The aim is to find the pressure at which HfTi3O8 (C222) has a change in volume per atom of -7.719 %, within 0.300 %. The runs were made with PET-MAD-S 1.6 in UPET. Only the settings 4, 8, 12 and 16 GPa are available for runs.

The first run, at 4 GPa, gives -2.186 %.

The search began at the edge of the available settings, where the result came out too high. This leaves one direction open, and the run with 12 GPa gives -6.092 %.

A linear estimate from the last two results places the target near 15.3 GPa, so the next run is at 16 GPa, the closest setting. It gives -7.848 %.

This meets the target of -7.719 % within the tolerance, and no further runs are needed.